Adjustment of share of Te replaced by Se to reach a specified mean nearest-neighbour distance for MoTe2 (single layer)

The share of Te replaced by Se required for the mean nearest-neighbour distance of MoTe2 (single layer) to reach 2.628 Å, within a tolerance of 0.010 Å, is located by a series of PBE runs in VASP 6.6.1. Only the settings 0, 33.3, 66.7, 83.3 and 100 % were accessible to the calculations.

A value of 2.735 Å results from the initial calculation at 0 %. The value from the first run at an extreme setting was found to be too high, which left settings on one side only. 66.7 % was taken next and gave 2.587 Å. A linear estimate from the last two runs places the target near 48 %, so the closest available setting, 33.3 %, is used next and yields 2.630 Å. The tolerance is therefore satisfied, and the search was completed after three runs.

The calculations described above are collected below, ordered as they were performed.

```
share replaced (%),mean nearest-neighbour distance (Å)
0,2.735
66.7,2.587
33.3,2.630
```